Search among crystals of space group R3m for a given effective hole mass

The target was an effective hole mass of 0.61 mₑ, within 0.03 mₑ, among 12 crystals of space group R3m. Each candidate was calculated separately with TPSS in VASP 6.6.1.

The band gap of each candidate was known from earlier calculations and is listed in the table below.

\begin{tabular}{lr}
\hline
candidate & band gap (eV) \\
\hline
InBN2 & 0.653 \\
SiC & 1.925 \\
GeC & 1.886 \\
AlInAs2 & 0.608 \\
Al2SbAs & 0.631 \\
AlBP2 & 0.685 \\
MgCdTeS & 0.958 \\
Sc2AlInN4 & 1.015 \\
AlBiO3 & 2.432 \\
ScAlO3 & 2.699 \\
AlPN2 & 0.386 \\
SnC & 0.575 \\
\hline
\end{tabular}

Since earlier results for crystals of space group R3m had mostly paired a larger band gap with a larger effective hole mass, this relation was used to pick the next candidate.

The search started with AlBiO3, for which the result was 1.39 mₑ.

This was too high, so a crystal with a smaller band gap came next: AlBP2, with 0.685 eV. It gave 0.36 mₑ.

The linear estimate from the last two results pointed to a band gap of about 1.109 eV, and Sc2AlInN4, whose band gap was 1.015 eV, came closest of the remaining crystals. It gave 0.60 mₑ.

This crystal was the one sought, and no further candidates were examined.